**Finding the biaxial strain in the (0001) plane that gives HfSn2 (P6_222) the wanted density**

The question is at which biaxial strain in the (0001) plane the density of HfSn2 (P6_222) reaches 9.77 g/cm³, within 0.03 g/cm³. I answered it with PET-OMat-S calculations in UPET. Keep in mind that runs are only possible at -1.2, 0, +1.2 and +2.4 %, so the answer has to be one of those settings.

I started at 0 % and got 10.09 g/cm³. The value so far is too high. Since stretching a crystal usually lowers its density, the next setting to try is +2.4 %, which gave 9.76 g/cm³. +2.4 % does it, with 9.76 g/cm³. The target of 9.77 g/cm³ was reached in two runs.